**Which share of Ga replaced by Al gives the wanted lattice parameter a for Ga2InSe2S (single layer)**

The lattice parameter a of Ga2InSe2S (single layer) should come to 3.8275 Å, within 0.0010 Å. I searched for the share of Ga replaced by Al that does this, using PET-OMat-S in UPET. We can only run it at 0, 25, 50, 75 and 100 %.

First I tried 75 %. The result was 3.8293 Å.

The value was too high. With one point I didn't know the direction, so I tried 100 %. That gave 3.8243 Å.

No setting hits the target. 75 % and 100 % sit next to each other, and 3.8275 Å falls between their results. Neither is close enough. The best is 75 % at 3.8293 Å. Linear interpolation puts the target at about 84 %.